We seek the biaxial strain in the (0001) plane at which ZnO (wurtzite) has a c-axis lattice thermal conductivity at 300 K of 53.0 W/(m K), to within 0.5 W/(m K), and we use PET-OMat-S+D3(BJ) in UPET to find it. The setting must come from the list 0, +0.75, +1.5 and +2.25 %, as these are the only values at which a run is possible.

We start the search at 0 %, which gives 54.4 W/(m K). An extreme setting starts the search, and its result exceeds the target. This leaves candidates on one side only. Among them, +0.75 % comes next and gives 52.0 W/(m K). The search ends without a setting inside the tolerance. The results for 0 % and +0.75 %, which are adjacent, bracket the target 53.0 W/(m K). Of these, +0.75 % comes closest and gives 52.0 W/(m K). Interpolating linearly between them yields about +0.44 % for the target.